Calculations with LDA in FLEUR are made for one candidate at a time to find which of 9 crystals of space group R3m has a minimum direct gap of 1.119 eV to within 0.030 eV. The geometries were taken from a previous relaxation with PBE+D3(BJ). The known mean atomic mass of each candidate is listed below.

```
candidate,mean atomic mass (u)
As2Te2S,87
PtSO,81
CeZrS2O2,55
WS2,83
Bi2Te2S,141
Sb2Te2S,106
ScSbSe3,81
Bi2Sb2Te3S3,114
VBiC2,71
```

Earlier results for crystals of space group R3m show that those with a higher mean atomic mass mostly have a smaller minimum direct gap. This guides the choice of candidates.

The search begins with VBiC2, for which the result is 0.676 eV. Since the result is below target, CeZrS2O2 is chosen for its lower mean atomic mass of 55 u. It gives 1.117 eV. This is the crystal that was looked for, and the search ends.